The question here is at which pressure the mean nearest-neighbour distance of CeO2 (fluorite) reaches 2.320 Å, within 0.002 Å. We answer it with r2SCAN calculations in GPAW. Runs can be done at 0, 2.5, 5 and 10 GPa, but not at any setting in between or beyond.

Our starting point is 0 GPa, which gives 2.358 Å. Physics helps here: pressure usually brings the atoms closer together. As the current value is too high, we move to 2.5 GPa. The result is 2.348 Å. Drawing a straight line through the last two points puts the target near 9.5 GPa, so we run at 10 GPa, the closest setting available, and get 2.321 Å. This lies within the tolerance, and we stop here after three runs.